Using SevenNet-0 in SevenNet, we calculate the maximum zone-centre phonon frequency without LO shift of 10 crystals of space group C2/m, one at a time, until we find one at 369.82 cm⁻¹ within 20.00 cm⁻¹.

Earlier calculations give us a starting point: the volume per atom of each candidate, shown in the table below.

```
candidate,volume per atom (Å³)
Ca2HfRuO6,12.5
YAlGa6N8,10.3
Li2VFeS4,15.0
Cu4SiSnO8,10.9
Ti3VO8,10.6
Hf2VWC4,11.1
LuAg2RuO4,14.5
Hf5As5O2,17.7
ScInO3,13.1
Ge6SeS5,20.9
```

We can use what earlier results tell us about crystals of space group C2/m. In these, the ones with a larger volume per atom mostly have a lower maximum zone-centre phonon frequency without LO shift, and this steers the search.

The first candidate is Ca2HfRuO6, and its maximum zone-centre phonon frequency without LO shift comes out at 737.67 cm⁻¹. The result is above the target. We therefore move to a larger volume per atom and try Hf5As5O2 (17.7 Å³), which gives 360.94 cm⁻¹. Hf5As5O2 comes out at 360.94 cm⁻¹, which meets the target, so we can stop here after two runs.